### Matching a chosen surface energy among films that contain magnesium: a worked exercise

There are 10 candidates, all of them films that contain magnesium. We want one with a surface energy of 0.59 J/m², accurate to 0.03 J/m². The calculations use SevenNet-l3i5+D3(BJ), run in SevenNet. For each candidate, the mean nearest-neighbour distance is known from earlier work. We list them here.

| candidate | crystal structure | film | mean nearest-neighbour distance (Å) |
|---|---|---|---|
| Na2MgPb(10-10) | P6_3/mmc | 13.4 Å | 3.0686 |
| MgZnSe2(11-20) | R3m | 6.1 Å | 2.4418 |
| MgHfTiO5(001) | C2/m | 10.1 Å | 1.9231 |
| MgSiAs2(110) | I-42d | 6.3 Å | 2.3824 |
| MgGeO3(100) | C2/m | 10.7 Å | 1.8728 |
| Mg4TeSe3(010) | Cm | 10.7 Å | 2.5547 |
| MgCdSeS(11-20) | R3m | 6.3 Å | 2.4487 |
| Mg2SeS(11-20) | R3m | 8.3 Å | 2.4236 |
| MgZn3O4(010) | Cm | 4.9 Å | 1.9209 |
| MgSiO3(11-20) | R3c | 7.3 Å | 1.7317 |

For films that contain magnesium, earlier results link the mean nearest-neighbour distance to the surface energy. A larger mean nearest-neighbour distance mostly comes with a lower surface energy. The search follows this trend.

The first candidate is MgHfTiO5(001). Its surface energy comes out as 1.84 J/m². We are above the target. We therefore move to a larger mean nearest-neighbour distance. The candidate Na2MgPb(10-10) has 3.0686 Å and gives 0.60 J/m². That is close enough to 0.59 J/m². This crystal is our answer.